Ga3AsP2 (Imm2): setting the mean nearest-neighbour distance by strain along [001] under uniaxial stress

Target: a mean nearest-neighbour distance of 2.384 Å ± 0.001 Å for Ga3AsP2 (Imm2), by adjusting the strain along [001] under uniaxial stress. Calculations: r2SCAN, GPAW. Settings available for runs: -2.4, -1.2, 0, +1.2 and +2.4 %. Intermediate values are not covered.

Starting at +2.4 %, the result is 2.393 Å.

The value so far is too high. Since stretching a crystal usually moves its atoms apart, the next setting is +1.2 %, which gives 2.388 Å.

A straight line through the two latest runs hits the target near +0.2 %, so the next run is at 0 %. It gives 2.384 Å.

With this result inside the tolerance, the search is complete.